This entry determines the biaxial strain in the (001) plane at which PbTiO3 (I4/m) attains a density of 6.830 g/cm³, within a tolerance of 0.020 g/cm³. The calculations use r2SCAN and were run in VASP 6.6.1. Only the settings 0, +1.2, +2.4 and +3.6 % are accessible to calculation.

At +3.6 %, the starting point, the result is 6.476 g/cm³. At this stage the result is too low. It is known that stretching a crystal usually lowers its density, and the search therefore moves to +2.4 %, where the value is 6.593 g/cm³.

Drawing a straight line through the two most recent results, one expects the target at roughly 0.0 %. At 0 %, the nearest setting to this, the value is 6.832 g/cm³. This value lies within the tolerance, so no further runs are needed.

For reference, every run is collected below in the order of execution.

| strain (%) | density (g/cm³) |
|---|---|
| 3.6 | 6.476 |
| 2.4 | 6.593 |
| 0 | 6.832 |